The task was to find a crystal with a maximum gap near the Fermi level of 1.0 eV, within 0.1 eV, among 10 point defects in crystals that contain silicon. Calculations used PBEsol in the unnamed plane-wave code, one crystal after another.

The table shows the distance to the site's neighbours of the candidates, as found in earlier calculations.

```json
[
  {"candidate": "ZnCu2SiS4", "crystal structure": "Pmn2_1", "defect": "Sb-doped, cell of 32 atoms", "mean distance to neighbours (Å)": 2.5123},
  {"candidate": "Si3GeO8", "crystal structure": "Immm", "defect": "Bi-doped, cell of 48 atoms", "mean distance to neighbours (Å)": 2.0979},
  {"candidate": "CdCu2SiS4", "crystal structure": "Pmn2_1", "defect": "Ag-doped, cell of 32 atoms", "mean distance to neighbours (Å)": 2.4896},
  {"candidate": "ZnSiO3", "crystal structure": "Imm2", "defect": "16.7% N", "mean distance to neighbours (Å)": 1.8139},
  {"candidate": "Si3Ge4Sn", "crystal structure": "P-43m", "defect": "Al-doped, cell of 32 atoms", "mean distance to neighbours (Å)": 2.4366},
  {"candidate": "MgCu2SiS4", "crystal structure": "Pmn2_1", "defect": "As-doped, cell of 32 atoms", "mean distance to neighbours (Å)": 2.3729},
  {"candidate": "Si3GeSn2N8", "crystal structure": "Pm", "defect": "Hf-doped, cell of 28 atoms", "mean distance to neighbours (Å)": 1.9957},
  {"candidate": "ZnAg2SiO4", "crystal structure": "Pc", "defect": "Hg-doped, cell of 32 atoms", "mean distance to neighbours (Å)": 2.2397},
  {"candidate": "Si2SnO6", "crystal structure": "C2", "defect": "In-doped, cell of 36 atoms", "mean distance to neighbours (Å)": 2.0236},
  {"candidate": "SiGe2SnO8", "crystal structure": "Cmm2", "defect": "25% Ga", "mean distance to neighbours (Å)": 1.9772}
]
```

Among point defects in crystals that contain silicon, a larger distance to the site's neighbours had mostly gone with a smaller maximum gap near the Fermi level in earlier results. We used this to choose.

We started with As-doped MgCu2SiS4. It gave 1.5 eV. The result was above the target. We chose Sb-doped ZnCu2SiS4, whose distance to the site's neighbours was larger at 2.5123 Å. It gave 1.0 eV. That was within the tolerance, so this crystal was the one sought. No more crystals were tried.